My aim was to find the strain along [0001] under uniaxial stress for which the density of GaInO3 (R-3) comes to 6.925 g/cm³ with an accuracy of 0.004 g/cm³. I did this with PBEsol in VASP. Runs were possible only at -0.8, 0, +0.8 and +1.6 %, so I had to choose from these values.

My first run, at 0 %, gave 6.898 g/cm³.

Because stretching a crystal usually lowers its density, and my value was too low, I tried −0.8 % next and obtained 6.925 g/cm³.

The result is within the tolerance, which ended the search after two runs.